## Finding the strain along [010] under uniaxial stress that gives Ni3B (Pnma) a desired density

The question here is at which strain along [010] under uniaxial stress the density of Ni3B (Pnma) reaches 8.30 g/cm³, within 0.01 g/cm³. Calculations with PET-OMat-S in UPET are used to answer it. Calculations are available only at the following settings: -2.4, -1.2, 0, +1.2 and +2.4 %.

At −2.4 %, the first run gives 8.33 g/cm³. The value so far is too high. Since stretching a crystal usually lowers its density, the next setting to try is −1.2 %, which gives 8.30 g/cm³. This is within the tolerance, so the search ends here after two runs.